### Finding the share of Bi replaced by Y that gives Bi2SeO2 (I4/mmm) a target density

For Bi2SeO2 (I4/mmm), the density should come to 5.444 g/cm³, within 0.200 g/cm³. Calculations with r2SCAN+rVV10 in the unnamed plane-wave code determine the share of Bi replaced by Y needed. Calculations are available only at the following settings: 0, 25, 50, 75 and 100 %.

The first run, at 75 %, gives 6.591 g/cm³. Since the result is too high and one run cannot tell the direction, a second run follows at 50 %. It gives 7.657 g/cm³.

Reversing direction, the run at 100 % gives 5.506 g/cm³. The run at 100 % gives 5.506 g/cm³, which meets the target. That ends the search after three runs.